Worked exercise: using r2SCAN in GPAW, determine the biaxial strain in the (0001) plane for which the mean nearest-neighbour distance of Hf2P (P-62m) equals 2.6728 Å to within 0.0020 Å. It should be borne in mind that the computations are limited to -3, -1.5, 0, +1.5 and +3 %.

The first run, at +3 %, gives 2.7069 Å. It is known that stretching a crystal usually moves its atoms apart. With the present result too high, that points us towards +1.5 %, and the calculation there gives 2.7015 Å.

Not far enough yet, although the direction is right. A run further on, at 0 %, returns 2.6877 Å. A straight line through the last two runs reaches the target at about -1.6 %. The nearest available setting is -1.5 %, which gives 2.6740 Å. This meets the target of 2.6728 Å within the tolerance, and the search ends after four runs.